# Setting the band gap of ScInN2 (P3m1) by varying the share of In replaced by Ga

This part of the report searches for the share of In replaced by Ga that gives ScInN2 (P3m1) a band gap of 1.37 eV, within 0.07 eV, based on calculations with LDA in CP2K. Only the settings 0, 33.3, 66.7 and 100 % were available for the runs.

A first run was made at 33.3 % and gave 0.97 eV. The result is below the target, but with only one run it is not clear in which direction to change the setting, so I ran a second calculation at 100 %, giving 2.34 eV. From a linear estimate based on the last two runs, the target should be reached at about 53 %. Running at the nearest available setting, 66.7 %, gives 1.33 eV. Finally, 66.7 % gives 1.33 eV, meeting the target of 1.37 eV after three runs.